### Searching crystals of space group R3m for a given mean nearest-neighbour distance

The aim is to find, among 13 crystals of space group R3m, one with a mean nearest-neighbour distance of 2.126 Å, within 0.030 Å. Candidates are calculated one by one with r2SCAN in VASP.

Each candidate's mean atomic mass, known beforehand, is given below.

\begin{tabular}{lr}
\hline
candidate & mean atomic mass (u) \\
\hline
Al2Ga3P5 & 42 \\
AlB4P4N & 21 \\
TiCuO2 & 36 \\
TaNbMo3 & 112 \\
InBBi2 & 136 \\
CsBrO3 & 52 \\
TaNbW2C3 & 97 \\
ZrHf2V2O10 & 47 \\
Al2In5Sb2N5 & 67 \\
ZnHg2PbTe4 & 148 \\
CsLuBr2Cl2 & 90 \\
Si6GeSn & 45 \\
Ge5Sn4Pb & 105 \\
\hline
\end{tabular}

Earlier results for crystals of space group R3m show that those with a higher mean atomic mass mostly have a larger mean nearest-neighbour distance. This guides the choice of candidate.

1. The first candidate is InBBi2, with a mean nearest-neighbour distance of 2.551 Å.
2. The result exceeds the target, so a crystal with a lower mean atomic mass follows. CsLuBr2Cl2, with 90 u, gives 2.870 Å.
3. CsLuBr2Cl2 breaks the rule of thumb by moving away from the target. The mean atomic mass is not the only factor. The search continues from here. Since the value is too high, AlB4P4N is tried next for its lower mean atomic mass of 21 u. It gives 1.883 Å.
4. The last two results, joined by a straight line, reach the target at a mean atomic mass of about 38 u. Of those left, TiCuO2 (36 u) is closest. It gives 2.110 Å.

That matches 2.126 Å within the tolerance. The search stops after four runs.